This section determines, by calculation with CHGNet 0.3.0 in the chgnet package, the strain along [110] under uniaxial stress that gives CaSn3 (Cu3Au type) a transverse strain of 0.6 % to within 0.1 %. At settings other than -2, -1, +1 and +2 %, no runs could be done.

Starting at +2 %, one obtains -1.1 %. The current result is too low, and a crystal that is stretched in one direction usually shrinks across it. This fixes the side on which the next setting is chosen. At -1 % the calculation gives 0.5 %. This result is close enough to the target of 0.6 %, so the search stops here, after two runs in total.